I looked for the share of S replaced by Te at which Li2S (antifluorite) has a longitudinal speed of sound of 6.8 km/s, within 0.2 km/s. The runs used PET-OMAD-S in UPET. We can only run it at 0, 25, 75 and 100 %.

I began with a run at 25 %. It came out at 5.5 km/s. The value was too low. With one point I didn't know the direction, so I tried 100 %. That gave 3.7 km/s. The last step moved away from the target. Next was 0 %, in the other direction. That gave 6.8 km/s. This lies within the tolerance of the target. The search took three runs.